# Picking a crystal by its band gap from crystals of space group P2

Among 13 crystals of space group P2, which reaches a band gap of 2.0 eV to within 0.2 eV? VASP 6.6.1 calculations with r2SCAN, one candidate at a time, will tell.

Earlier calculations give the following volumes per atom for the candidates.

\begin{tabular}{lr}
\hline
candidate & volume per atom (Å³) \\
\hline
YScTa2O8 & 12.236 \\
ZrTiTa4Si12 & 14.672 \\
TaAl2PO8 & 9.004 \\
SiGe3O8 & 8.778 \\
ZrTaVSi6 & 14.524 \\
LaYTaNbO8 & 13.029 \\
ZrTiMoSi6 & 14.593 \\
In8As5P3 & 27.419 \\
YScTaNbO8 & 12.164 \\
Al8As5P3 & 21.928 \\
SiGePbO6 & 17.552 \\
MgZnMo2O8 & 10.901 \\
Ga8As5P3 & 21.754 \\
\hline
\end{tabular}

The volume per atom serves as a guide here, since earlier results for crystals of space group P2 show that a larger volume per atom mostly comes with a smaller band gap.

We start with Al8As5P3 and obtain 1.7 eV.

Too low, so next comes a crystal with a smaller volume per atom: Ga8As5P3, at 21.754 Å³. It gives 1.4 eV.

Against the rule of thumb, the value for Ga8As5P3 is further from the target. The volume per atom is clearly not the whole story. Since that is too low, SiGePbO6, with a smaller volume per atom of 17.552 Å³, is next. Result: 2.1 eV.

The crystal fits the target 2.0 eV. The search is finished.